The lattice parameter a of Ba2ZrTiO6 (P4/mmm) is to be brought to 5.71 Å, within 0.01 Å, by adjusting the pressure. Each setting is calculated with rigid-ion Morse using LAMMPS 22 Jul 2025. Calculations are available only at the following settings: 0, 4, 8, 12 and 16 GPa.

A first calculation at 0 GPa gives 5.75 Å. Because pressure usually shortens the lattice parameters, a value that is too high points the search towards 4 GPa, where the result is 5.71 Å. That is close enough to 5.71 Å, and no further runs are made. In total two runs were needed.